### Screening crystals that contain tantalum by density

One at a time, 9 crystals that contain tantalum are calculated with PBEsol in VASP 6.6.1 until one has a density of 12.34 g/cm³, within 0.30 g/cm³.

Known in advance for every candidate is its mean atomic mass, given here.

```
candidate   structure  mean atomic mass (u)
Zr2TiTaSi8       C222                  53.0
LaY2TaO7         Cmcm                  55.4
TaNbAl10         P312                  45.3
TaAl3Ru2         P4mm                  77.3
ScTaV2Re2        Imm2                 116.7
TaMo3           Fm-3m                 117.2
TaAlO4           Cmmm                  45.3
TaSbO5           I4mm                  54.7
SrTaSe2         P-6m2                 106.6
```

For crystals that contain tantalum, earlier results link a higher mean atomic mass with a higher density in most cases. That trend steers the choice of candidate.

The search starts with SrTaSe2, whose density comes out at 6.91 g/cm³.

Since the value is too low, TaMo3 is chosen for its higher mean atomic mass of 117.2 u. Its result is 12.30 g/cm³.

The answer is TaMo3, at 12.30 g/cm³. Two runs were needed.